The question: at which share of Al replaced by Ti does the volume per atom of Al2O3 (R-3c) reach 10.421 Å³, within 0.080 Å³? Calculations with SevenNet-0 in SevenNet 0.13.0 answer it. Runs are available only at 0, 25, 50, 75 and 100 %.

We begin at 100 %. The result is 10.560 Å³. The first run used an extreme setting. Its value is too high. Only settings on one side remain. The next run uses 50 %. It gives 9.812 Å³. The results at 50 % and 100 % bracket the target. We try 75 %, which lies between them. The result is 10.173 Å³. No available setting meets the target of 10.421 Å³. The neighbours 75 % and 100 % bracket it. Both results miss by more than the tolerance. The nearer one is 100 %, at 10.560 Å³. Between the two, a straight line crosses the target near 91 %.

All runs so far are collected below in the order in which they were carried out.

<table>
<tr><th>share replaced (%)</th><th>volume per atom (Å³)</th></tr>
<tr><td>100</td><td>10.560</td></tr>
<tr><td>50</td><td>9.812</td></tr>
<tr><td>75</td><td>10.173</td></tr>
</table>